Target: a formation energy of −1.42 eV/atom, within 0.10 eV/atom, among 12 crystals that contain niobium. Candidates are computed in turn with PBEsol in Quantum ESPRESSO. The table gives the known mean atomic mass for every candidate.

| candidate | structure | mean atomic mass (u) |
|---|---|---|
| K2TaNbO6 | Pmm2 | 45 |
| HfNb2Pb3O9 | Cmmm | 75 |
| ZrNb2N3 | P2/m | 53 |
| NbCuS3 | C2/m | 51 |
| Nb3Au4 | I4/mmm | 152 |
| TaNbN2 | P3m1 | 75 |
| K3LiNb4O12 | R3m | 34 |
| Nb3MoO8 | C222 | 42 |
| Nb3Mo | Cmcm | 94 |
| Li2Nb3MnO8 | R3m | 34 |
| ZrNb3N4 | R-3m | 53 |
| NbWSi2C4 | P3m1 | 48 |

The choice is guided by earlier results for crystals that contain niobium: a higher mean atomic mass has mostly come with a higher formation energy. First up is TaNbN2, at −0.92 eV/atom. The result is too high. Next comes ZrNb2N3, whose mean atomic mass is lower (53 u). It gives −1.46 eV/atom. With this result the search has found its crystal, after two runs.